The task: find, among 10 crystals of space group I-4m2 that contain nitrogen, a crystal whose band gap is 0.49 eV, within 0.06 eV. Each candidate gets its own r2SCAN calculation in GPAW 26.7.0.

For each candidate, the table gives the known mean atomic mass.

| candidate | mean atomic mass (u) |
|---|---|
| YAlIn2N4 | 50.2 |
| CaMgHN | 19.8 |
| HfMoCN | 75.1 |
| CaMgNF | 24.3 |
| AlIn2PN2 | 52.6 |
| ZrHfTi2N4 | 52.7 |
| TiMoN | 52.6 |
| AlGa2P2N | 40.4 |
| YScIn2N4 | 52.4 |
| AlIn2As2N | 70.1 |

For crystals of space group I-4m2 that contain nitrogen, earlier results link a higher mean atomic mass to a smaller band gap in most cases. We let this steer the search.

1. For CaMgNF, our first candidate, the band gap is 1.37 eV.
2. We need a lower value, so we choose YAlIn2N4, with a higher mean atomic mass of 50.2 u. Its result is 0.53 eV.

With this crystal the search is complete after two runs, since it is the one we are looking for.